## Setting the density of LaTaSe4 (Cmc2_1) by pressure

We need the pressure that brings the density of LaTaSe4 (Cmc2_1) to 6.803 g/cm³, within 0.010 g/cm³. Runs are made with PBE in VASP. Results can be obtained only for 0, 0.5, 1 and 1.5 GPa.

We begin at 1 GPa and get 6.732 g/cm³.

Current result: too low. From physics, pressure raises the density. So the search moves to 1.5 GPa. Result: 6.810 g/cm³.

This is within the tolerance. The search ends after two runs.